Among 12 crystals of three elements, one with a minimum direct gap of 4.33 eV, within 0.20 eV, is sought. Calculations with PBE+D3(BJ) in SIESTA 5.4.2 are run one candidate at a time.

The volume per atom of every candidate is known from earlier calculations. We list them below.

```
candidate  structure  volume per atom (Å³)
GaAlP2         P-4m2                  20.5
InCuO2      P6_3/mmc                  14.0
AgBiO2          R-3m                  18.9
Cd2TeSe         P3m1                  31.2
MgZnTe2         P3m1                  31.5
In2CdTe4         I-4                  35.2
Si2CN4          Aea2                  13.1
BaLiP          P-62m                  25.0
Mg4CdSe5         R3m                  27.0
AlIn2Sb3       I-4m2                  33.1
Mg7Se6S         Imm2                  25.9
MgH2O2         P-3m1                   7.8
```

For crystals of three elements, earlier results link the volume per atom and the minimum direct gap. A larger volume per atom mostly means a smaller minimum direct gap. The choice of candidates follows this rule. We start with AlIn2Sb3, which gives 0.28 eV. Too low. A crystal with a smaller volume per atom is next. MgH2O2 has 7.8 Å³ and gives 4.54 eV. This is too high, so the next candidate has a larger volume per atom: Si2CN4, with 13.1 Å³. It gives 4.22 eV. This matches the target of 4.33 eV. The search stops with this crystal.